Among 12 crystals of two elements, one with an elastic constant C11 of 308.73 GPa, within 20.00 GPa, was sought by calculating candidates in sequence with UPET 0.3.1 and PET-OMAD-S. Earlier calculations provide the following values of the mean nearest-neighbour distance for the candidates.

| candidate | structure | mean nearest-neighbour distance (Å) |
|---|---|---|
| NbAu7 | Im-3m | 2.8112 |
| NaZn2 | P6/mmm | 2.7445 |
| ZrAl3 | Cu3Au type | 2.8793 |
| Ti2Fe | I4/mcm | 2.4919 |
| AgRu3 | P4/mmm | 2.6433 |
| VC | rock salt | 2.0583 |
| NbSi2 | P6_422 | 2.5709 |
| HfC | rock salt | 2.3051 |
| ScAg | CsCl type | 2.9274 |
| ZrS | rock salt | 2.5823 |
| AuSn2 | fluorite | 2.8917 |
| ScAl2 | cubic Laves | 2.8140 |

Earlier results for crystals of two elements show that those with a larger mean nearest-neighbour distance mostly have a lower elastic constant C11, and I used this to guide the choice.

A first calculation for AuSn2 gave 83.44 GPa.

This is too low, so I turned to a crystal with a smaller mean nearest-neighbour distance: NbSi2, whose mean nearest-neighbour distance is 2.5709 Å. It gave 308.30 GPa.

This crystal is the one that was sought, and the search ended after two runs.